Biaxial strain in the (001) plane needed for the target volume per atom of LaAl2BiO6 (P4_2/mcm)

This report tracks a search for the biaxial strain in the (001) plane that brings the volume per atom of LaAl2BiO6 (P4_2/mcm) to 10.37 Å³ within 0.02 Å³, using PBEsol in VASP. Calculations can be run at -3, -2, -1 and 0 % and at no other settings.

At 0 %, the first run gives 10.73 Å³. The value so far is too high. Since stretching a crystal usually gives it more volume, the next run used -2 %, which gave 10.49 Å³. By a straight line through the last two points, the target lies near -3.0 %. At -3 %, the closest available, the result is 10.37 Å³. This is close enough to the target, and the search ends after three runs.